### Finding the biaxial strain in the (001) plane that gives TlAuTe2 (I-4m2) the volume per atom we want

You wanted to know at which biaxial strain in the (001) plane TlAuTe2 (I-4m2) has a volume per atom of 28.36 Å³, to within 0.03 Å³. I ran PBEsol in VASP 6.6.1 at several settings to find out. Keep in mind that the calculations can only be done at -2.25, -1.5, -0.75 and 0 %.

First I tried 0 % and got 28.57 Å³. With the current value too high, and given that stretching a crystal usually gives it more volume, the sensible next step was -0.75 %. It produced 28.37 Å³. With that, the target of 28.36 Å³ is met within the tolerance, and the search is done.